The target is a density of 7.1 g/cm³ with a tolerance of 0.2 g/cm³, among 10 crystals of space group P4/nmm that contain germanium. Calculations use PBEsol in GPAW 26.7.0, one candidate at a time. Known values of mean atomic mass for all candidates:

```
candidate  mean atomic mass (u)
IrRuGe                    122.0
Mg2Ge                      40.4
BaMgGe                     78.1
LuTiGe                     98.5
NaMgGe                     40.0
PdSiGe                     69.0
MnAlGe                     51.5
CaCd3Ge                    90.0
CaZn2Ge2                   63.2
TiPdGe                     75.6
```

Earlier calculations on crystals of space group P4/nmm that contain germanium show mean atomic masses and densities rising mostly together: a higher mean atomic mass tends to come with a higher density. The search relies on this.

The search starts with IrRuGe, which yields 13.8 g/cm³.

To bring the value down, the next choice has a lower mean atomic mass: PdSiGe, with 69.0 u, giving 7.1 g/cm³.

This crystal is the one that was looked for, so the search ends after two runs.